This problem asks for the share of In replaced by Al that brings the transverse speed of sound of InP (zinc blende) to 3.234 km/s, within 0.090 km/s. Each run is a GFN1-xTB calculation in tblite. A run may be performed at each of the settings 0, 50, 75 and 100 %, but at no other setting.

The initial calculation at 50 % yields 2.827 km/s. This value is too low. Since a single run does not show in which direction to move, a second run is made at 0 %. It gives 2.331 km/s.

A linear estimate from the last two results places the target at about 91 %. The closest setting available, 100 %, gives 4.044 km/s. Since the results at 50 % and 100 % enclose the target, 75 % is chosen next, between the two. The result is 3.189 km/s. This result is acceptable within the tolerance, which ends the search.